### Biaxial strain in the (0001) plane required for a target minimum direct gap in ScAlGa2N4 (P3m1)

Calculations with PBE, carried out in VASP, were used to determine the biaxial strain in the (0001) plane at which the minimum direct gap of ScAlGa2N4 (P3m1) equals 2.12 eV within 0.02 eV. The search is restricted to the computed settings, namely 0, +1.2, +2.4 and +3.6 %.

Starting at 0 %, the value obtained is 2.35 eV. A value that is too high at the outermost setting leaves only one direction open. This was the outcome of the first run, and the search continued with +1.2 %, which gave 2.27 eV. On a straight line through the last two results, the target lies at approximately +3.4 %. At +3.6 %, the closest available setting, the value is 1.92 eV. A straight line through the last two runs reaches the target at about +2.2 %. The nearest available setting is +2.4 %, which gives 2.12 eV. The search therefore ends, having required four runs in total.